### The biaxial strain in the (0001) plane at which HfSeS (P3m1) reaches a target mean nearest-neighbour distance

At which biaxial strain in the (0001) plane does the mean nearest-neighbour distance of HfSeS (P3m1) come to 2.586 Å, within 0.001 Å? Calculations with PBE+D3(BJ), run in VASP, are used to find out. Runs can be carried out at -0.5, 0, +0.5 and +1 %, and nowhere in between.

A first run at 0 % yields 2.579 Å.

At this stage the result is too low. It is known that stretching a crystal usually moves its atoms apart, so the search moved to +1 %, which gave 2.586 Å.

As this is within the tolerance around the target, the search ends.